## Target volume per atom of GaAs (wurtzite): determination of the biaxial strain in the (0001) plane

Calculations with PBE in VASP 6.6.1 determine the biaxial strain in the (0001) plane at which the volume per atom of GaAs (wurtzite) comes to 24.4 Å³, within 0.1 Å³. The accessible settings are limited to -3, -1.5, 0, +1.5 and +3 %.

Starting at 0 % gives 23.7 Å³. The current value is too low. It is known that stretching a crystal usually gives it more volume, so the search moves to +3 % and obtains 24.9 Å³. A straight line through the last two runs reaches the target at about +1.7 %. The nearest available setting, +1.5 %, gives 24.3 Å³. This meets the target within the tolerance, and no further runs are needed.

The table lists every run above in the order in which it was made.

| strain (%) | volume per atom (Å³) |
|---|---|
| 0 | 23.7 |
| 3 | 24.9 |
| 1.5 | 24.3 |